Among 12 crystals that contain germanium, the search is for one with an isotopically pure lattice thermal conductivity at 300 K of 19.1 W/(m K) within 3.0 W/(m K), using r2SCAN calculations in the unnamed code, one candidate at a time. For each candidate, the transverse speed of sound is already known from earlier calculations:

| candidate | transverse speed of sound (km/s) |
|---|---|
| Si3GeO8 (C2/m) | 6.487 |
| GeTe (R3m) | 2.003 |
| Si3Ge5 (P-43m) | 3.792 |
| Zn2SiGeAs4 (I-4) | 3.033 |
| ZnGeAs2 (I-42d) | 2.879 |
| Si5Ge (P3m1) | 4.834 |
| Si5Ge3 (P-43m) | 4.286 |
| Cu2GeTe3 (Imm2) | 2.047 |
| Si7Ge (P-43m) | 4.963 |
| ZnCu2GeTe4 (I-42m) | 2.098 |
| CdGeAs2 (I-42d) | 2.374 |
| GeO2 (Pbcn) | 4.840 |

Guiding the choice is a trend seen in earlier results for crystals that contain germanium, where a higher transverse speed of sound mostly goes with a higher isotopically pure lattice thermal conductivity at 300 K.

A first calculation, for Si3GeO8, yields an isotopically pure lattice thermal conductivity at 300 K of 45.4 W/(m K).

This is too high, so a crystal with a lower transverse speed of sound is next: Si7Ge, with 4.963 km/s. It gives 77.9 W/(m K).

Moving away from the target, the result for Si7Ge goes against the rule of thumb, and the transverse speed of sound is evidently not all that counts. The search goes on. With the result too high, CdGeAs2 is chosen for its lower transverse speed of sound of 2.374 km/s. It yields 7.6 W/(m K).

The last two results, joined by a straight line, point to a transverse speed of sound near 2.798 km/s. Next is ZnGeAs2, whose transverse speed of sound of 2.879 km/s is closest, and it gives 20.4 W/(m K).

Its value matches the target of 19.1 W/(m K) within the tolerance, so the search ends here.